I wanted to find out which of 8 films with (110) faces had an ionisation energy of 5.66 eV, within 0.10 eV. The candidates were calculated one at a time with HSE06 in Quantum ESPRESSO. The crystal structures used here had been relaxed beforehand with r2SCAN.

From earlier calculations, the band gap of every candidate was already known. These values are listed below.

| candidate | crystal structure | film | band gap (eV) |
|---|---|---|---|
| LiCl(110) | rock salt | 5.4 Å | 5.73 |
| LaVO4(110) | I4_1/amd | 7.9 Å | 4.37 |
| NaHS(110) | P2_1/m | 8.7 Å | 4.25 |
| SrH2(110) | fluorite | 8.3 Å | 2.61 |
| NbN(110) | I4_1md | 5.1 Å | 0.58 |
| Ba2S3(110) | I4_1md | 4.2 Å | 2.77 |
| Si(110) | Ia-3 | 9.3 Å, H-capped | 1.18 |
| BP(110) | zinc blende | 6.4 Å | 1.43 |

The choice was guided by earlier results for films with (110) faces, in which a larger band gap was mostly found together with a higher ionisation energy. The search began with NbN(110). Its ionisation energy came out as 3.03 eV. The value was too low. The next candidate therefore had a larger band gap: Ba2S3(110), with 2.77 eV, which gave 4.84 eV. A linear estimate from the last two results placed the target at a band gap of about 3.76 eV. The nearest candidate left was NaHS(110) (4.25 eV), which gave 5.73 eV. This matched the target of 5.66 eV, and the search was stopped.